Finding the biaxial strain in the (0001) plane at which WSe2 (P6_3/mmc) reaches a set volume per atom

The volume per atom of WSe2 (P6_3/mmc) should reach 19.625 Å³ within 0.080 Å³. The biaxial strain in the (0001) plane is varied to find the point. Method: PBE+D3(BJ), program: GPAW 26.7.0. The available settings are -1.2, 0, +1.2 and +2.4 %. No others can be run.

The search starts at +1.2 %, which gives 20.189 Å³. Stretching a crystal usually gives it more volume. The value so far is too high. So −1.2 % is tried next. It gives 19.421 Å³.

A straight line through the last two runs reaches the target at about −0.6 %. The nearest available setting is 0 %. It gives 19.803 Å³. The target of 19.625 Å³ is not met by any setting. It lies between the results for −1.2 % and 0 %. Both miss the tolerance. 0 % gives the closest value, 19.803 Å³. Interpolation suggests about −0.6 %.